The aim is to find, among 14 crystals that contain aluminium, a crystal whose bulk modulus is 55 GPa within 5 GPa. Each candidate is calculated in turn with PET-MAD-S 1.6 in UPET. The table lists the formation energy for each candidate, taken from earlier calculations.

```
candidate,formation energy (eV/atom)
Al2CuRu (Cmmm),-0.60
Sc4AlGa2BN8 (P1),-1.29
Al2GaIn3As3N3 (Cm),-0.35
Al7As5P2 (R3m),-0.64
LuAlIn2 (P4/mmm),-0.39
Al2InBAs4 (P3m1),-0.20
Al2In4SbP5 (Cm),-0.38
AlGa3Sb3P (Cm),-0.27
Al4Sb2AsP (Cm),-0.42
AlB2PN2 (I-4m2),-0.71
AlInBi2 (Pmmm),0.16
Al4In2PN5 (P3m1),-0.84
AlGaRh2 (P-3m1),-0.96
AlGa2In3P6 (Cm),-0.45
```

Earlier results for crystals that contain aluminium show that those with a higher formation energy mostly have a lower bulk modulus, and this guides the choice.

Calculated first, LuAlIn2 gives a bulk modulus of 65 GPa. Since the value is too high, Al2GaIn3As3N3 follows, with its higher formation energy of −0.35 eV/atom. The result is 91 GPa. Al2GaIn3As3N3 goes the wrong way, which shows that formation energy is not all that matters. The search continues from here. Since the value is too high, Al2InBAs4 follows, with its higher formation energy of −0.20 eV/atom. The result is 73 GPa. That lies above the target. Choosing a higher formation energy leads to AlInBi2, at 0.16 eV/atom, which gives 50 GPa. This crystal meets the target within the tolerance, which ends the search.